In this example we had 14 crystals of three elements and wanted to find one with a mean nearest-neighbour distance of 1.884 Å, within 0.030 Å. We calculated the mean nearest-neighbour distance with MACE-MPA-0 in MACE 0.3.16, one candidate at a time. For every candidate, the mean atomic mass was known in advance. It is given in the table below.

```
candidate         mean atomic mass (u)
Ta2WN3 (R32)                     97.96
Hf5Ti3N8 (C2/m)                  71.76
Mg2AsBr (R-3m)                   50.86
VWN2 (P4/mmm)                    65.70
Mn4TeSe3 (Pmm2)                  73.03
AlCoCu (I4mm)                    49.82
BaMnSb2 (I4/mmm)                108.95
LaGaGe (P-6m2)                   93.75
HfTi3N4 (P-6m2)                  47.26
Li2ClF (P4/mmm)                  17.08
AlAuSe2 (P3m1)                   95.47
Li4GeO4 (P-1)                    18.27
HfSi3C4 (P3m1)                   38.85
Cu3AuSn4 (C2/m)                 107.81
```

We used a trend seen in earlier results for crystals of three elements: those with a higher mean atomic mass mostly had a larger mean nearest-neighbour distance. This guided which candidate we picked. We began with Hf5Ti3N8 and obtained a mean nearest-neighbour distance of 2.208 Å. The result was above the target. We therefore picked HfSi3C4, with a lower mean atomic mass of 38.85 u, and got 1.935 Å. Too high. We moved to a crystal with a lower mean atomic mass and chose Li4GeO4, at 18.27 u. Its result was 1.873 Å. That was close enough, and we had found the crystal we were after.